The aim is to find the biaxial strain in the (100) plane at which the Fermi velocity of TaMo (Cmmm) reaches 6.31 ×10⁵ m/s, within 0.01 ×10⁵ m/s. This is determined with PBE calculations in GPAW 26.7.0. Runs are available at 0, +0.75, +1.5 and +2.25 % and at no intermediate or further settings.

The first calculation is done at +2.25 % and gives 6.23 ×10⁵ m/s.

With the first run at the edge of the range giving too low a value, the search could only move in one direction. +1.5 % was therefore used next and gave 6.31 ×10⁵ m/s.

This meets the target within the tolerance. The search stops here, with two runs made in total.